The question for this part of the work was which of 12 crystals that contain boron reaches a minimum direct gap of 0.956 eV, within 0.200 eV. We answered it with r2SCAN calculations in VASP, one candidate after another. The table below lists the mean nearest-neighbour distance of the candidates, taken from calculations carried out earlier.

| candidate | structure | mean nearest-neighbour distance (Å) |
|---|---|---|
| AlBN2 | R-3m | 1.8638 |
| BNO4 | P3_121 | 1.3964 |
| AlB4N5 | R3m | 1.5694 |
| B6AsN5 | Cm | 1.6079 |
| YGaBN3 | P3m1 | 1.8155 |
| In3BN4 | R-3m | 2.1863 |
| Al5BN6 | P3m1 | 1.8007 |
| B2AsP | Cm | 1.9910 |
| GaB2As3 | P3m1 | 2.1290 |
| B3SbAsP | Cm | 2.0295 |
| Ba2CaB2O6 | R-3m | 1.7289 |
| YScBN3 | Pm | 1.8165 |

For crystals that contain boron, previous results indicate that the minimum direct gap tends to be smaller where the mean nearest-neighbour distance is larger, and the choice of the next candidate followed this trend.

The first candidate was AlB4N5, whose minimum direct gap came out as 4.671 eV.

Since the value lay above the target, the next candidate was B3SbAsP, which has a larger mean nearest-neighbour distance of 2.0295 Å, and its calculation returned 1.234 eV.

Following a straight line through the previous two results, we looked for a mean nearest-neighbour distance near 2.0667 Å. The best match left was GaB2As3, with 2.1290 Å, and it gave 0.779 eV.

With this result the sought crystal had been found, and no further candidates were examined.